### Matching a wanted band gap within a set of crystals of four elements

Which of 11 crystals of four elements has a band gap of 2.58 eV, within 0.10 eV? The band gap is calculated for one candidate at a time with r2SCAN+rVV10 in VASP. The crystal structures had been relaxed beforehand with PBEsol. The table below gives the known mean atomic mass for every candidate.

| candidate | mean atomic mass (u) |
|---|---|
| SrCaMg4Sb4 (P2/m) | 71.2 |
| MnFeNiPt (Pmmm) | 91.1 |
| RbLiTa2O6 (Pmm2) | 55.0 |
| SiGe2SnO8 (C2/m) | 35.0 |
| HfNb2MnP2 (Pmn2_1) | 80.2 |
| Y2Sc2AlN5 (R3m) | 36.5 |
| Zn5PbSe4S2 (Cm) | 76.2 |
| Si6GeCO16 (P-4) | 21.2 |
| AlW6SiC4 (P-6m2) | 100.5 |
| Hf6AlSiC4 (P-6m2) | 97.8 |
| SrNdV2O5 (P4/mmm) | 46.0 |

Previous calculations on crystals of four elements show that a smaller band gap is mostly found together with a higher mean atomic mass. The next candidate is chosen with this in mind.

The search starts with AlW6SiC4, and the result is 0.00 eV. The result is too low, so a crystal with a lower mean atomic mass is taken next: RbLiTa2O6, with a mean atomic mass of 55.0 u. It gives 2.60 eV. This candidate satisfies the target within the tolerance, which completes the search after two runs.